Which of 14 crystals of space group P3m1 that contain phosphorus has a volume per atom of 18.0 Å³, within 0.5 Å³? The volume per atom is calculated for one candidate at a time with MACE-MPA-0 in MACE. The mean atomic mass of each candidate is already known and is listed below.

```
candidate   mean atomic mass (u)
GaInBiP                      106
Al3In3P4N2                    48
YAlP2                         44
BaCd2SbP                     103
AlIn2As2P                     73
NaLi5P2                       15
Al6Sb2As3P                    55
Al2BP3                        26
Sc2AlGaP4                     39
In3SbP2                       88
GaTlAsP                       95
CrCoAsP                       54
AlB2Sb2P                      54
AlGa3P4                       45
```

For crystals of space group P3m1 that contain phosphorus, previous results link a higher mean atomic mass to a larger volume per atom in most cases, which informs the next choice. Starting with BaCd2SbP gives a volume per atom of 29.7 Å³. To bring the value down, YAlP2 is taken next, with a lower mean atomic mass of 44 u. It gives 25.4 Å³. Too high. The next choice is NaLi5P2, whose mean atomic mass is lower at 15 u. It yields 16.3 Å³. A straight line through the last two results puts the target at a mean atomic mass of about 20 u. Of the remaining candidates, Al2BP3 comes nearest, with 26 u. It gives 17.9 Å³. The target value 18.0 Å³ is met by this crystal, and the search stops.